Selecting a crystal by longitudinal speed of sound from crystals of space group I-42d

The question here is which of 14 crystals of space group I-42d has a longitudinal speed of sound of 4.5 km/s, within 0.1 km/s. I calculated the longitudinal speed of sound for one candidate at a time with r2SCAN in VASP.

Earlier calculations provide the following values of the volume per atom for the candidates.

| candidate | volume per atom (Å³) |
|---|---|
| Cd2TeS | 29.964 |
| GaAgTe2 | 30.659 |
| GaCuSe2 | 21.836 |
| SiO2 | 15.032 |
| CdSnP2 | 25.531 |
| CdSiSb2 | 30.398 |
| CdSnAs2 | 28.404 |
| InCuSe2 | 24.578 |
| BeSnAs2 | 22.278 |
| BeSnP2 | 19.874 |
| AgGaS2 | 21.488 |
| BeSnSb2 | 28.259 |
| CdGeAs2 | 25.310 |
| Ga2SiSe | 23.158 |

The choice was guided by earlier results for crystals of space group I-42d, in which a larger volume per atom mostly came with a lower longitudinal speed of sound.

A first calculation for BeSnP2 gave 6.2 km/s. To bring the value down, I chose CdSiSb2, whose volume per atom is larger at 30.398 Å³. Its result was 4.0 km/s. A straight line through the last two results put the target at a volume per atom of about 28.006 Å³. Of the remaining candidates, BeSnSb2 came nearest (28.259 Å³) and gave 4.2 km/s. I estimated the required volume per atom at about 25.051 Å³ with a straight line through the last two points. CdGeAs2, at 25.310 Å³, was the closest match left and gave 4.3 km/s. The value was too low. InCuSe2 has a smaller volume per atom (24.578 Å³) and gave 4.0 km/s. With InCuSe2, the value moved away from the target instead of toward it, so the volume per atom cannot be the only factor. As the result was below the target, the next candidate needed a smaller volume per atom. GaCuSe2, with 21.836 Å³, gave 4.5 km/s. This crystal is the one that was sought, and the search ended after six runs.